The task is to find, among 9 crystals with the zinc-blende structure, a crystal with a mean nearest-neighbour distance of 2.390 Å within 0.030 Å. We calculate one candidate after another with rVV10, using VASP 6.6.1. We already know the mean atomic mass of all candidates, as the following table shows.

| candidate | mean atomic mass (u) |
|---|---|
| GaN | 41.9 |
| PtSi | 111.6 |
| InN | 64.4 |
| HgS | 116.3 |
| GeS | 52.3 |
| AlN | 20.5 |
| AlAs | 51.0 |
| ZnS | 48.7 |
| BN | 12.4 |

For crystals with the zinc-blende structure, earlier results link a higher mean atomic mass to a larger mean nearest-neighbour distance in most cases, and this guides the choice.

The search opens with AlAs, which gives 2.496 Å. To bring the result down, we look for a crystal with a lower mean atomic mass. GaN, at 41.9 u, gives 1.983 Å. The last two results suggest, by a straight line, a mean atomic mass of about 49.1 u for the target. Among the candidates left, ZnS (48.7 u) is nearest, and its result is 2.364 Å. This matches 2.390 Å within the tolerance, so the search ends here after three runs.